Goal: the pressure at which BaSrO2 (P4/mmm) has a maximum zone-centre phonon frequency without LO shift of 299.72 cm⁻¹, within 3.00 cm⁻¹. Calculations with PBEsol in Quantum ESPRESSO. Runs are possible only at 0, 3, 6 and 12 GPa.

First run at 0 GPa: 284.35 cm⁻¹.

Value too low at the extreme setting of the first run. That leaves settings on one side only. Next: 3 GPa, giving 297.84 cm⁻¹.

That meets the target of 299.72 cm⁻¹ within tolerance after two runs. Search complete.